The strain along [001] under uniaxial stress at which the mean nearest-neighbour distance of ScGeBiTe4 (I-4m2) reaches 2.9787 Å, within 0.0010 Å, is determined from calculations with PET-MAD-S 1.6 in UPET 0.3.1. Runs can be carried out at 0, +1, +2 and +3 % and at no other settings.

The initial run is performed at 0 % and gives 2.9607 Å. It is known that stretching a crystal usually moves its atoms apart. With the value so far too low, +2 % was therefore calculated next, giving 2.9833 Å.

As the results at 0 % and +2 % lie on opposite sides of the target, +1 % is tried next, yielding 2.9790 Å. This is within the tolerance of the target, 2.9787 Å, and the search was ended after three runs. By interpolating between the calculated points, a setting of about +0.98 % is estimated for a value of exactly 2.9787 Å.